## Finding the biaxial strain in the (0001) plane that gives AlAgS2 (P3m1) a chosen in-plane stress

At which biaxial strain in the (0001) plane does the in-plane stress of AlAgS2 (P3m1) come to -2.5 GPa, within 0.5 GPa? Calculations with PBEsol in the unnamed plane-wave code answer this. Runs are available only at the following settings: -3, -1.5, +1.5 and +3 %.

At +3 %, the starting point, the result is 4.0 GPa. The value so far is too high. Since more stretching needs more tensile stress, the next setting to try is +1.5 %, and it gives 2.1 GPa. A straight line through the last two runs reaches the target at about -2.1 %. The nearest available setting is -1.5 %, which gives -2.4 GPa. That is within the tolerance of the target, so the search ends after three runs in total.

The table below lists all of these runs in the order in which they were made.

| strain (%) | in-plane stress (GPa) |
|---|---|
| 3 | 4.0 |
| 1.5 | 2.1 |
| -1.5 | -2.4 |